## Screening of crystals of three elements by effective hole mass

The task is to find a crystal with an effective hole mass of 0.383 mₑ, within 0.050 mₑ, among 10 crystals of three elements. Calculations run one by one with PBEsol+D3(BJ)-ATM in the unnamed code. For each candidate, the minimum direct gap is already known from earlier calculations. The values are:

| candidate | structure | minimum direct gap (eV) |
|---|---|---|
| SiCO4 | Cmmm | 2.31 |
| Al3AsP2 | P3m1 | 2.40 |
| GaInS2 | P-6m2 | 1.06 |
| ZrTiO4 | I-4m2 | 2.56 |
| Al2AsP | P3m1 | 1.87 |
| CaMg2Bi2 | P-3m1 | 0.68 |
| GeSiC2 | P-6m2 | 1.48 |
| YAlO3 | Imma | 4.36 |
| YAlO3 | cubic perovskite | 3.42 |
| CaMg2Sb2 | P-3m1 | 1.42 |

The search relies on earlier results for crystals of three elements. In these, the effective hole mass is mostly larger where the minimum direct gap is larger.

Candidate 1 is GaInS2. The calculated effective hole mass is 0.315 mₑ. The result is below the target. CaMg2Sb2 has a larger minimum direct gap (1.42 eV) and is tried next. It gives 0.208 mₑ. CaMg2Sb2 went the wrong way. So the minimum direct gap alone does not decide the result. The search continues. Since the value is too low, we try Al2AsP, whose minimum direct gap is larger at 1.87 eV. The result is 0.359 mₑ. This crystal fits. The search is complete after three runs.